### Setting the pressure to obtain a target lattice parameter a for CaO (rock salt)

Using MACE and MACE-MPA-0+D3(BJ), we look for the pressure at which the calculated lattice parameter a of CaO (rock salt) equals 4.6854 Å, allowing a deviation of 0.0070 Å. The calculations in this exercise can only be run at the following settings: 0, 4, 8 and 12 GPa.

As a starting point we take 0 GPa, and the result is 4.7852 Å. Our current result is too high, and we know that pressure usually shortens the lattice parameters. This tells us which side of the range to search, and the next run, with 8 GPa, gives 4.6887 Å. This result is within the tolerance, which completes the search.